The aim is to find the strain along [1-100] under uniaxial stress that brings the maximum atomic spin moment of Fe2TeSe (P-6m2) to 2.013 μB within 0.009 μB, using PBEsol calculations performed in SIESTA 5.4.2. The available runs are restricted to the settings -3, -1.5, 0, +1.5 and +3 %.

The initial run is made at +3 % and gives 2.060 μB. Because the initial run was made at the extreme setting and its value was too high, the search could continue in one direction only. At 0 % the value is 1.965 μB. A straight line through the last two runs reaches the target at about +1.5 %. The nearest available setting is +1.5 %, which gives 2.015 μB. With this result the target of 2.013 μB is met within the tolerance, and the search ends.